Calculations with PBE in Quantum ESPRESSO show at which strain along [0001] under uniaxial stress the volume per atom of VInC2 (P3m1) comes to 14.03 Å³, within 0.02 Å³. The available settings are -2, -1, 0, +1 and +2 %. No others can be used.

A first run at -1 % gives 13.96 Å³. The current result is too low. Because stretching a crystal usually gives it more volume, the search turned to +1 %, which gave 14.11 Å³. A straight line through the last two runs reaches the target at about -0.1 %. The nearest available setting is 0 %. It gives 14.03 Å³. This is within the tolerance, and the search ends.